Reaching a wanted density of states near the Fermi level in V7Ru (I4/mmm) by adjusting the strain along [001] under uniaxial stress

Using r2SCAN+rVV10 in the unnamed code, we search for the strain along [001] under uniaxial stress at which the density of states near the Fermi level of V7Ru (I4/mmm) equals 1.01 states/eV per atom to within 0.01 states/eV per atom. In answering this, we are restricted to the settings at which a run can be made, namely -4.5, -3, -1.5 and 0 %.

Starting at 0 %, we obtain 1.07 states/eV per atom. A value that is too high at an end of the range tells us which way to go, since settings exist on one side only. The next step is -1.5 %, and this run gives 1.04 states/eV per atom.

Fitting a straight line to the last two points, we expect the target at about -3.0 %, so the next run is at -3 %, the nearest available setting. It yields 0.99 states/eV per atom. The target of 1.01 states/eV per atom falls between the results for -3 % and -1.5 %, two adjacent settings, and neither is close enough to count. We therefore report the closer one, -3 %, with 0.99 states/eV per atom, and note that a linear estimate puts the target at about -2.4 %.

All of the runs described above appear in the table below, which keeps them in the order in which they were made.

| strain (%) | DOS within 0.2 eV of the Fermi level (states/eV per atom) |
|---|---|
| 0 | 1.07 |
| -1.5 | 1.04 |
| -3 | 0.99 |